For InSb (wurtzite), the question is which biaxial strain in the (11-20) plane gives a volume per atom of 35.90 Å³ within 0.04 Å³. Each run is a MACE-MPA-0 calculation in MACE 0.3.16. The entries for this crystal cover -1, -0.5, 0, +0.5 and +1 % and no other settings.

Starting at 0 %, the run gives 36.09 Å³.

The last result is too high. As stretching a crystal usually gives it more volume, the next candidate is −0.5 %, whose run gives 35.89 Å³.

This is within the tolerance of the target, and the search ends after two runs.

The runs, interpolated, place exactly 35.90 Å³ near −0.475 %.